I search for the pressure that gives Ge2SnPbTe5 (P3m1) a density of 7.129 g/cm³, within 0.020 g/cm³. The runs use rev-vdW-DF2 in Quantum ESPRESSO 7.5. I can run the calculations at 0, 0.5, 1 and 2 GPa and at no other settings.

I start at 0 GPa and get 6.784 g/cm³. The value so far is too low. Since pressure raises the density, I move to 1 GPa, which gives 6.970 g/cm³. Going by a straight line through the last two points, the target lies at about 1.85 GPa. So I take 2 GPa, the nearest setting, which gives 7.127 g/cm³. That result is close enough to 7.129 g/cm³, and the search ends after three runs.